The target is an in-plane stress of -1.00 GPa for GaInAsP (R3m), with a tolerance of 0.20 GPa. The biaxial strain in the (0001) plane is varied, and each setting is calculated with GFN1-xTB in tblite. Only the values -1.5, -0.75, +0.75 and +1.5 % can be sampled in the calculations.

At +0.75 %, the first run gives 0.84 GPa.

The value is too high at this point. We moved to -0.75 %, since more stretching needs more tensile stress. The new value is -0.88 GPa. This result lies close enough to the target of -1.00 GPa. The search stops after two runs.